The goal is a formation energy of 0.2124 eV/atom, within 0.0200 eV/atom, for MoSn2 (P6_222), and the setting we vary is the share of Mo replaced by W. All runs use LDA in the unnamed code. Runs are only possible at the following settings: 0, 33.3, 66.7 and 100 %.

Starting from 100 %, the result is 0.4125 eV/atom.

Since the extreme setting we began with gave a value that was too high, the search could only proceed in one direction. Running 33.3 % next gave 0.2017 eV/atom. That is close enough to the target of 0.2124 eV/atom, and no further runs are needed.